This section determines the share of La replaced by Lu at which the lattice parameter b of La3YO6 (Pm) reaches 3.639 Å, within 0.010 Å, using PBEsol calculations in CP2K. Calculations are available only at the settings 0, 33.3, 66.7 and 100 %.

Starting at 33.3 %, the calculation returns 3.765 Å. To learn which way to move from a value above the target, a second calculation is carried out at 100 %. It gives 3.583 Å.

The last two runs, joined by a straight line, point to roughly 79 %. At 66.7 %, the closest setting that can be used, the result is 3.638 Å. With the result inside the tolerance, the search is complete after three runs.